# Choice of the biaxial strain in the (001) plane for a given volume per atom of Ba2ZrPbO6 (I4/m)

The aim is to find the biaxial strain in the (001) plane at which Ba2ZrPbO6 (I4/m) has a volume per atom of 14.862 Å³, to within 0.020 Å³. Calculations use PBEsol in GPAW 26.7.0. Runs are possible only at -0.8, 0, +0.8 and +1.6 %.

We start at 0 %. The result is 15.002 Å³.

The value so far is too high. Since stretching a crystal usually gives it more volume, the next setting is -0.8 %. It gives 14.848 Å³. This lies within the tolerance. The search stops here, after two runs.